Calculations in VASP 6.6.1 with r2SCAN are used here. They should find the biaxial strain in the (0001) plane at which Ge3Sn (P-6m2) reaches a strain normal to the plane of 0.789 %, within 0.070 %. We may pick from -2, -1, +1 and +2 %. No other setting can be run.

Run one is at +2 %. It yields -0.730 %. Our value is too low. Because a crystal that is stretched in a plane usually gets thinner across it, the search moves toward -1 %. That run gives 0.367 %. By a straight line through the last two points, the target lies at about -2.2 %. The run at -2 %, the nearest setting, gives 0.741 %. Close enough. The target of 0.789 % is reached, and the search ends after three runs.